The target is a strain normal to the plane of 1.016 % for Au (fcc). A deviation of up to 0.200 % is acceptable. We change the biaxial strain in the (111) plane and calculate with PBEsol in GPAW. Keep in mind that only a few settings are available. They are -1.5, -0.75, +0.75 and +1.5 %.

Our starting point is -1.5 %. There the calculation gives 2.070 %. The current value is too high. Here the physics helps, since a crystal that is stretched in a plane usually gets thinner across it. The next setting is therefore -0.75 %. It gives 1.151 %. We have hit the target within the tolerance. The search is over.